Among 12 crystals of two elements, we seek one whose maximum zone-centre phonon frequency without LO shift is 150.1 cm⁻¹ within 20.0 cm⁻¹, calculating candidates one by one with PBEsol in VASP. The table below lists the volume per atom of every candidate, taken from earlier calculations.

\begin{tabular}{lr}
\hline
candidate & volume per atom (Å³) \\
\hline
PdO (P4\_2/mmc) & 12.286 \\
WSi2 (Fddd) & 13.344 \\
HfS2 (P2\_1/c) & 19.381 \\
InF3 (ReO3 type) & 17.810 \\
BaTe3 (P-42\_1m) & 33.369 \\
CaPd2 (cubic Laves) & 18.342 \\
Cu2Sb (P4/nmm) & 15.803 \\
RuP4 (P2\_1/c) & 15.181 \\
HfNb (P2\_1/m) & 19.334 \\
CuW (P4/nmm) & 13.865 \\
V3Zn (Pmm2) & 13.158 \\
LaH2 (fluorite) & 14.570 \\
\hline
\end{tabular}

The choice is guided by earlier results for crystals of two elements: in these, a larger volume per atom mostly comes with a lower maximum zone-centre phonon frequency without LO shift.

The first candidate is PdO, with a maximum zone-centre phonon frequency without LO shift of 605.7 cm⁻¹. This is too high, so a crystal with a larger volume per atom is next: HfS2, with 19.381 Å³. It gives 403.7 cm⁻¹. Since the result exceeds the target, the next choice is BaTe3, whose volume per atom of 33.369 Å³ is larger. It yields 145.6 cm⁻¹. This is the crystal sought, and the search ends.